Using CP2K and optB88-vdW, we search for the biaxial strain in the (001) plane at which Ba2SnO4 (I4/mmm) reaches a density of 6.358 g/cm³ within 0.010 g/cm³. Calculations are available only at the following settings: -1.6, -0.8, 0, +0.8 and +1.6 %.

The first run, at 0 %, gives 6.292 g/cm³.

Recall that stretching a crystal usually lowers its density. The value so far being too low, the next run takes −0.8 %, and the result is 6.360 g/cm³.

That value lies close enough to the target of 6.358 g/cm³, and the search stops after two runs.

By interpolation, the setting for exactly 6.358 g/cm³ is about −0.776 %.